Among 10 crystals that contain gallium, we seek one with a band gap of 0.8 eV (within 0.1 eV). Candidates are calculated singly, with revPBE+D3(BJ) in VASP, until one meets this. Before these calculations, the structures were relaxed with PBE+D3(BJ).

The mean atomic mass of each candidate is known already. The values are these:

| candidate | structure | mean atomic mass (u) |
|---|---|---|
| Ga3Te2Se | C2/m | 91 |
| Ga2SeS | P-6m2 | 63 |
| ZnGa2S4 | R-3m | 48 |
| Ga2In2Se3S | P3m1 | 80 |
| AlGa2InS6 | Cm | 47 |
| Ga2TeSe | P3m1 | 87 |
| Ga3TlGe4Te4 | Cm | 101 |
| GaSe | P-6m2 | 74 |
| GaIn3Se2S2 | P3m1 | 80 |
| GaIn3Se4 | P3m1 | 91 |

Within crystals that contain gallium, earlier calculations suggest that a higher mean atomic mass usually comes with a smaller band gap. That tendency guides which candidate is tried next. We start with ZnGa2S4. Its band gap is 1.1 eV. As the result lies above the target, the next choice is GaSe, with a higher mean atomic mass of 74 u. It gives 0.9 eV. This crystal meets the requirement, and the search is complete.